## Choosing among crystals that contain tantalum by minimum direct gap

Which crystal has a minimum direct gap of 3.9 eV, within 0.1 eV? There are 12 crystals that contain tantalum to choose from. We calculate the minimum direct gap for one at a time, with revTPSS in VASP. Before these calculations, the structures had been relaxed with PBE. We start from the mean atomic mass, which is known for all candidates:

```
candidate  structure  mean atomic mass (u)
Ta2O5           Cmmm                    63
Ta2O5           Pmmn                    63
LaTaSi2O8      I-4m2                    42
TaInSi2O8      I-4m2                    40
ScTaSi2O8      I-4m2                    34
La2ScTaO7       Cmmm                    56
Ta2O5           Pmm2                    63
Ba2TaBiO6      Fm-3m                    76
TaAlO4        I4_1/a                    45
KLiTaNbO6         R3                    42
Ta2O5           Pbam                    63
Ba2ScTaO6     P4/mmm                    60
```

Earlier results for crystals that contain tantalum show that those with a higher mean atomic mass mostly have a smaller minimum direct gap. We use this to choose the next candidate. First we calculate Ta2O5 (Pbam). This gives 3.0 eV. The result lies below the target. So we turn to TaAlO4, which has a lower mean atomic mass of 45 u. Its value is 3.6 eV. Draw a straight line through the last two points. It meets the target near a mean atomic mass of 36 u. The closest remaining candidate is ScTaSi2O8 (34 u). The result is 3.9 eV. With 3.9 eV, ScTaSi2O8 meets the target. The search is over after three runs.